# Biaxial strain in the (001) plane and the volume per atom of Rb2HgF4 (I4/mmm)

The search described here concerns the biaxial strain in the (001) plane at which the volume per atom of Rb2HgF4 (I4/mmm) attains 20.23 Å³, allowing a deviation of 0.03 Å³. It relies on calculations with PBEsol, run in GPAW. The set of permitted settings comprises -2.25, -1.5, -0.75 and 0 % and nothing beyond these.

At 0 %, the first run produces a value of 20.57 Å³.

The result so far is too high. The relation that stretching a crystal usually gives it more volume determines the side on which the search continues, and the calculation at −1.5 % yields 20.21 Å³.

This agrees with the target within the tolerance, so no further calculation is required.

The exact target of 20.23 Å³ would, according to interpolation between the runs, be attained at about −1.417 %.